I want to find the pressure at which FeCo (Cmmm) has a mean nearest-neighbour distance of 2.4027 Å, within 0.0010 Å. For this, I run PBEsol calculations in VASP 6.6.1. I can run the calculations only at the following settings: 0, 2, 4, 6 and 8 GPa.

At 6 GPa, the first calculation yields 2.3902 Å.
The result so far is too low. Since pressure usually brings the atoms closer together, I move to 4 GPa, which gives 2.3964 Å.
From a straight line through the last two results, I expect the target near 2.0 GPa. At 2 GPa, the nearest setting I can use, the result is 2.4029 Å.
That meets the target of 2.4027 Å within the tolerance, and the search ends after three runs.

I list the complete sequence of runs below, in the order in which I performed them.

| pressure (GPa) | mean nearest-neighbour distance (Å) |
|---|---|
| 6 | 2.3902 |
| 4 | 2.3964 |
| 2 | 2.4029 |